## Screening crystals that contain cadmium for a given minimum direct gap

The search looks among 12 crystals that contain cadmium for one with a minimum direct gap of 2.567 eV, within 0.070 eV. Each candidate is calculated in turn with SCAN in GPAW 26.7.0. Earlier calculations give the mean nearest-neighbour distance of each candidate. The table below lists them.

| candidate | mean nearest-neighbour distance (Å) |
|---|---|
| Cd4SeS3 (P-43m) | 2.5536 |
| ZnCd3Te4 (P-43m) | 2.7122 |
| ZnCdSn2O6 (R3) | 2.0530 |
| MgCdSn2O6 (R3) | 2.0581 |
| Cd3TeSe2 (I-4m2) | 2.6826 |
| CdZnS2 (P3m1) | 2.3787 |
| CsCdF3 (cubic perovskite) | 2.4170 |
| ZnCd3S4 (P-43m) | 2.4142 |
| CdZnS2 (P-4m2) | 2.3880 |
| CdS (wurtzite) | 2.5348 |
| Cd2TeSe (R3m) | 2.6902 |
| CdSe (wurtzite) | 2.6453 |

Among crystals that contain cadmium, a larger mean nearest-neighbour distance mostly goes with a smaller minimum direct gap, according to earlier results. The search made use of this. Cd4SeS3 is calculated first. Its minimum direct gap comes out as 1.292 eV. The result is too low. The next crystal, CdZnS2 (P3m1), has a smaller mean nearest-neighbour distance of 2.3787 Å. It yields 1.819 eV. By a linear estimate, the target lies at a mean nearest-neighbour distance of about 2.1305 Å. The nearest candidate left is MgCdSn2O6 (2.0581 Å). It gives 2.565 eV. The crystal meets the condition. The search took three runs.